Locating the biaxial strain in the (001) plane at which Al3InAs3N (Cm) attains a target mean nearest-neighbour distance

At what biaxial strain in the (001) plane does Al3InAs3N (Cm) attain a mean nearest-neighbour distance of 2.162 Å, to within 0.001 Å? Calculations with GFN1-xTB in tblite are used to answer this. Within this study, a crystal can be evaluated at 0, +1, +2 and +3 % only.

At +2 %, the initial calculation yields 2.166 Å. The result up to this point is too high. Given that stretching a crystal usually moves its atoms apart, the setting +1 % is examined next. It gives 2.162 Å. The result at +1 %, 2.162 Å, is sufficiently close to 2.162 Å. In total, two runs were needed.